For Mg2ZnO3 (P-3m1), we search for the strain along [0001] under uniaxial stress that gives a minimum direct gap of 4.977 eV, within 0.010 eV. Each run uses HSE06@PBE in GPAW. The crystal structures used here are relaxed beforehand with r2SCAN. The workflow accepts only -1.6, -0.8, 0, +0.8 and +1.6 % as settings, so the answer has to come from this list.

Starting at 0 %, we obtain 5.111 eV. The value is too high. With only one run we cannot tell the direction, so a second run at +1.6 % follows and gives 4.972 eV. With this result inside the tolerance, the search is complete.